The biaxial strain in the (100) plane giving MoB (Cmcm) a volume per atom of 10.39 Å³ (within 0.03 Å³) is sought. Each run uses PBEsol in the unnamed plane-wave code. Runs are available only at 0, +1.2, +2.4 and +3.6 %.

Initial setting 0 %, result 10.16 Å³. The result is too low, and stretching a crystal usually gives it more volume. That points to +2.4 %, which was run next and gives 10.48 Å³. From a linear fit to the last two runs, target near +1.7 %. Closest setting +1.2 % gives 10.32 Å³. The two neighbouring settings +1.2 % and +2.4 % bracket the target of 10.39 Å³, yet both results are outside the tolerance, so the search stops here. Nearest result: 10.32 Å³, for +1.2 %. Linear estimate of where the target would be reached: +1.7 %.

Run list, in order of execution:

\begin{tabular}{lr}
\hline
strain (\%) & volume per atom (Å³) \\
\hline
0 & 10.16 \\
2.4 & 10.48 \\
1.2 & 10.32 \\
\hline
\end{tabular}